### Selection of crystals that contain oxygen by density

Among 15 crystals that contain oxygen, one with a density of 6.804 g/cm³, within 0.100 g/cm³, was sought. Candidates were calculated one after another with PET-OMat-S, using UPET 0.3.1. For all candidates, the mean atomic mass was known beforehand:

\begin{tabular}{lr}
\hline
candidate & mean atomic mass (u) \\
\hline
CaRuO3 (cubic perovskite) & 37.83 \\
Ti2Pb4Sb2O13 (Imm2) & 65.53 \\
Si3GeO8 (Pmmm) & 23.74 \\
BaTiO3 (R3m) & 46.64 \\
EuCuO2 (R-3m) & 61.88 \\
NbTeO (Cmmm) & 78.83 \\
Ta3WO8 (Pmmm) & 71.22 \\
NaTlO2 (R-3m) & 64.84 \\
MgCoO2 (Pmc2\_1) & 28.81 \\
AlInO3 (R3c) & 37.96 \\
Ba3ZrTi2O9 (P4/mmm) & 49.53 \\
SrScMnFeO6 (R3) & 33.94 \\
SrEuO2 (P4/mmm) & 67.89 \\
Ba2ZrTiO6 (Cmcm) & 50.97 \\
Ba2CaWO6 (I4/m) & 59.46 \\
\hline
\end{tabular}

In earlier results for crystals that contain oxygen, those with a higher mean atomic mass tended to have a higher density. Candidates were chosen with this in mind. The search began with Ba2ZrTiO6, which gave 5.994 g/cm³. A candidate with a higher mean atomic mass was needed because the result was too low. Ba2CaWO6, with 59.46 u, gave 6.390 g/cm³. Taking a linear estimate through the two latest results, the target corresponded to a mean atomic mass of about 68.34 u. SrEuO2 came nearest with 67.89 u and gave 6.611 g/cm³. The straight line through the last two points reached the target at a mean atomic mass near 75.25 u. The next candidate was therefore NbTeO, whose mean atomic mass is 78.83 u. It gave 6.822 g/cm³. This was the crystal sought, and the search ended after four runs.